To find out at which strain along [11-20] under uniaxial stress the transverse strain of KAsF6 (R-3) equals -0.76 % to within 0.10 %, a series of PBE calculations was run in CP2K. Only the settings -3, -1.5, +1.5 and +3 % were available for the runs.

A first run was made at -3 % and gave 1.15 %. It is known that a crystal that is stretched in one direction usually shrinks across it. As the current value was too high, this pointed towards -1.5 %, and that run returned 0.74 %. According to a straight line through the last two points, the target lies at about +4.0 %. The nearest setting that can be used is +3 %, which gives -0.81 %. This meets the target of -0.76 % within the tolerance, which brought the search to an end.